# Data for films with (100) faces: locating a given electron affinity

This section records a search among 12 films with (100) faces for one with an electron affinity of 3.88 eV, with a tolerance of 0.09 eV. Candidates are calculated one after another with PBE using GPAW.

Earlier calculations provide the band gap of every candidate, as listed in the following table.

| candidate | crystal structure | film | band gap (eV) |
|---|---|---|---|
| ScTaO4(100) | Cmmm | 10.1 Å | 0.25 |
| CdBiS2Br(100) | C2/m | 13.3 Å | 0.80 |
| InCuSe2(100) | Pmn2_1 | 8.3 Å | 0.41 |
| BaSrF4(100) | Pmn2_1 | 4.0 Å | 6.40 |
| YZnAsO(100) | P4/nmm | 4.0 Å | 1.01 |
| Si3Ge2Sn(100) | Imm2 | 6.1 Å, H-capped | 1.09 |
| InBiO3(100) | Pnma | 6.1 Å | 1.89 |
| ZrTiO4(100) | C2/m | 10.4 Å | 2.42 |
| SrBr2(100) | Pnma | 11.5 Å | 4.44 |
| Nb2O5(100) | C2/m | 19.5 Å | 1.29 |
| SrBiBrO2(100) | Cmcm | 8.8 Å | 1.34 |
| Al3B2P5(100) | Imm2 | 7.2 Å | 0.95 |

Previous work on films with (100) faces shows that a larger band gap usually goes with a smaller electron affinity. Within films with (100) faces, this serves as a guide when choosing which candidate to calculate. First, InCuSe2(100) is calculated, giving an electron affinity of 4.51 eV. Since the result exceeds the target, SrBiBrO2(100) is chosen next for its larger band gap of 1.34 eV. Its value is 4.37 eV. Joining the last two results by a straight line gives a band gap of about 4.60 eV for the target. SrBr2(100), with 4.44 eV, is the closest of those remaining and gives 2.35 eV. A linear estimate based on the last two results puts the required band gap at about 2.09 eV. The nearest candidate left is InBiO3(100), with 1.89 eV, and the calculation gives 3.77 eV. The search ends here without a result. By the rule applied and the data gathered, the band gap of the wanted crystal ought to lie between 1.34 eV and 1.89 eV. No remaining candidate has a value in this window. The closest approach was 3.77 eV, for InBiO3(100).